**Tuning the volume per atom of FeCo2NiB2 (Fmm2) through the biaxial strain in the (100) plane**

The biaxial strain in the (100) plane is varied until the volume per atom of FeCo2NiB2 (Fmm2) lies within 0.010 Å³ of 8.622 Å³. The volume per atom is obtained with PET-OMat-S in UPET. Only the settings -3, -2, -1 and 0 % are available for calculation.

The first run, at −3 %, gives 8.540 Å³.

The last result was too low. The relevant physical fact is that stretching a crystal usually gives it more volume. Accordingly, −2 % was chosen next. This run gave 8.617 Å³. The target is met within the tolerance. The search ends with this run.